For WCl6 (Im-3m), we seek the biaxial strain in the (001) plane that yields a density of 2.67 g/cm³ to within 0.01 g/cm³, by means of rev-vdW-DF2 calculations in Quantum ESPRESSO. The search is restricted to the discrete settings -0.5, 0, +0.5 and +1 %.

A first run is performed at 0 % and gives 2.72 g/cm³. The result to date is too high. It is established that stretching a crystal usually lowers its density, so the search continues with +0.5 %, for which a value of 2.70 g/cm³ is obtained. A linear estimate based on the last two runs places the target near +1.25 %. The closest setting available is +1 %, which yields 2.67 g/cm³. The target is reproduced within the tolerance, and the search terminates at this point.